The goal: among 14 crystals of space group R3m, find a formation energy of -1.7236 eV/atom. Within 0.0700 eV/atom is fine. The formation energy comes from PBEsol, run in Quantum ESPRESSO, candidate by candidate.

Here is what earlier calculations give for the volume per atom of each candidate.

\begin{tabular}{lr}
\hline
candidate & volume per atom (Å³) \\
\hline
HfTi4V2N7 & 9.4 \\
Ge5Te4Se & 29.1 \\
Zr2HfNb2N5 & 11.2 \\
TiTaSiC & 13.3 \\
Si3PbC4 & 12.3 \\
ZrC & 16.0 \\
Ba3Mn2RhO9 & 12.9 \\
ZnHgAsBr & 26.8 \\
Cd3Hg2Te5 & 34.5 \\
AlGa2In2Sb5 & 31.1 \\
GaIn4SbAs4 & 28.3 \\
VCu3SeS3 & 19.2 \\
GaInN2 & 13.4 \\
Al4Sb3As & 27.5 \\
\hline
\end{tabular}

Earlier results on crystals of space group R3m tell us something. Volumes per atom and formation energies mostly rise together there. A larger volume per atom points to a higher formation energy. That guides the search.

For Al4Sb3As, the formation energy is -0.1753 eV/atom. That's our starting point. Above target. Next is Zr2HfNb2N5, whose volume per atom is smaller, at 11.2 Å³. We get -1.6747 eV/atom. Good. This is the crystal we wanted.